Searching among crystals of space group Pmm2 for a crystal with a prescribed bulk modulus

The task is to identify, among 11 crystals of space group Pmm2, a crystal whose bulk modulus equals 34 GPa within 8 GPa. Calculations are performed with PBE in VASP for one candidate at a time. The following table lists the mean nearest-neighbour distance of each candidate, as known from earlier calculations.

| candidate | mean nearest-neighbour distance (Å) |
|---|---|
| Al2In2AsP3 | 2.45 |
| Li2TaNbO6 | 1.94 |
| WMoSiN | 2.28 |
| AlGaInAsP2 | 2.43 |
| AlGaIn2P4 | 2.44 |
| Al2GaInAsP3 | 2.42 |
| Mg3CdTe3S | 2.66 |
| TaVN2 | 2.15 |
| Zn3CdTe2SeS | 2.52 |
| BaCaHf2O6 | 2.17 |
| Al5GaAs3P3 | 2.42 |

Since earlier results for crystals of space group Pmm2 show a lower bulk modulus mostly accompanying a larger mean nearest-neighbour distance, this relation serves as a guide in the search.

The first candidate is WMoSiN, for which the bulk modulus comes out as 252 GPa. The result is above the target, so we continue with Mg3CdTe3S, a candidate with a larger mean nearest-neighbour distance (2.66 Å), and obtain 38 GPa. With this value inside the tolerance, the crystal sought has been found, and the search ends after two runs.